This section determines the biaxial strain in the (001) plane at which HfO2 (Pca2_1) has an in-plane stress of 5.87 GPa, to within 0.60 GPa, using PBE calculations in VASP 6.6.1. Only a fixed set of settings could be run, namely -1.5, -0.75, +0.75 and +1.5 %.

The starting point was -0.75 %, where the value came out as -3.44 GPa. It is known that more stretching needs more tensile stress. Because the current value was too low, this pointed to +1.5 % as the next setting, and the run there gave 5.83 GPa. This falls within the tolerance, and the search was complete.